Identifying a crystal among crystals that contain palladium with a required linear thermal expansion coefficient at 300 K

This brief records a search among 10 crystals that contain palladium for a linear thermal expansion coefficient at 300 K of 13.76 ×10⁻⁶/K (tolerance 0.20 ×10⁻⁶/K). Each candidate is calculated in turn with VASP at the PBEsol level.

Previous calculations give the following shear moduli for the candidates.

| candidate | structure | shear modulus (GPa) |
|---|---|---|
| In3Pd2 | P-3m1 | 46 |
| LiAl2Pd | Heusler | 62 |
| HfPdSi | half-Heusler | 65 |
| Li2AlPd | F-43m | 34 |
| ScPdSi | Pnma | 59 |
| SrPd2 | cubic Laves | 38 |
| Cd3Pd2 | P-3m1 | 24 |
| PdPt3 | Cu3Au type | 72 |
| NbPd2 | Immm | 88 |
| LiSc3Pd4 | Im-3m | 29 |

Among crystals that contain palladium, a higher shear modulus has in earlier results mostly gone together with a smaller linear thermal expansion coefficient at 300 K. The search makes use of this tendency.

The first result, for ScPdSi, is 11.43 ×10⁻⁶/K.

The result is too low, so a crystal with a lower shear modulus is taken next: In3Pd2, with a shear modulus of 46 GPa. It gives 13.89 ×10⁻⁶/K.

Since the value is sufficiently close to the target of 13.76 ×10⁻⁶/K, this is the crystal that was being looked for. The search required two runs.